Here the task is to pick, out of 12 crystals that contain tantalum, one whose density is 9.0 g/cm³, within 0.3 g/cm³. Each candidate is run separately with PET-OMAD-S in UPET.

Already known for every crystal is the mean atomic mass, given in the table below.

| candidate | structure | mean atomic mass (u) |
|---|---|---|
| TaInAg2O5 | P4mm | 65.72 |
| Ta4Si3Ge | Cmmm | 110.09 |
| TaN | wurtzite | 97.48 |
| ZrTiTa2Ir4Si4 | Pm | 115.18 |
| TiTa | Cmmm | 114.41 |
| TaW14Mo | I-42m | 178.17 |
| TaWMo | Amm2 | 153.58 |
| ZrTaSi4 | F222 | 64.09 |
| TiTa3N4 | P-6m2 | 80.84 |
| HfTa2NbC4 | Pmm2 | 85.17 |
| Ti2TaBi | P4/mmm | 121.42 |
| TiTa2Nb2C5 | Cm | 65.56 |

Among crystals that contain tantalum, a higher mean atomic mass mostly goes with a higher density, at least in earlier results. That is a useful guide here. First up is ZrTiTa2Ir4Si4, which gives 13.0 g/cm³. With the last result too high, TaInAg2O5 follows (mean atomic mass 65.72 u, which is lower), and it gives 7.7 g/cm³. Based on a straight line through the previous two results, a mean atomic mass of about 77.85 u should do it. That makes TiTa3N4 (80.84 u) the best choice left, and it gives 12.9 g/cm³. After three runs, I have to report no hit. The guiding rule, together with what the runs gave, puts the mean atomic mass of the wanted crystal between 65.72 u and 80.84 u, with 9.0 g/cm³ as the aim. No candidate left untried falls there. Nearest was TaInAg2O5, with 7.7 g/cm³.